Searching among crystals of space group Cmce for a crystal with a chosen density

Calculations at the PBEsol level in VASP are used here to find, one by one, which of 9 crystals of space group Cmce has a density of 8.365 g/cm³, within 0.400 g/cm³.

Known values of mean atomic mass for the candidates are collected below.

```
candidate  mean atomic mass (u)
Ni                           59
Os                          190
Ru                          101
Mg                           24
K                            39
LaSb2                       127
Mn                           55
Ag                          108
Cs                          133
```

The choice of candidates draws on earlier results for crystals of space group Cmce, in which those with a higher mean atomic mass mostly show a higher density. A first calculation on Ru yields 11.755 g/cm³. Too high. Next is Ni, whose mean atomic mass of 59 u is lower, with a result of 8.602 g/cm³. With this result the crystal that was looked for has been found.